Calculations with rev-vdW-DF2 in VASP were used to find the pressure at which the mean nearest-neighbour distance of W2TeSe3 (P3m1) is 2.573 Å, within 0.001 Å. The setting can only take the values 0, 2, 4 and 8 GPa.

A first run at 0 GPa yields 2.581 Å.

The last value is too high, and pressure usually brings the atoms closer together. The next setting is therefore 2 GPa, with a result of 2.573 Å. The target was 2.573 Å, and this result is within the tolerance, which ends the search.